Tuning the volume per atom of Ga2Ge2Te5 (P-3m1) through the biaxial strain in the (0001) plane

In this section I look for the biaxial strain in the (0001) plane that brings the volume per atom of Ga2Ge2Te5 (P-3m1) to 26.04 Å³, within 0.04 Å³, with calculations done in CP2K 2026.2 at the LDA level. Only the settings -2, -1, 0, +1 and +2 % were available for the runs.

Starting at 0 %, the calculation returns 25.83 Å³. Physics gives a clear hint here: stretching a crystal usually gives it more volume. With the value too low, the next setting to try was +1 %, and it produced 26.03 Å³. This meets the target of 26.04 Å³ within the tolerance, which brought the search to an end.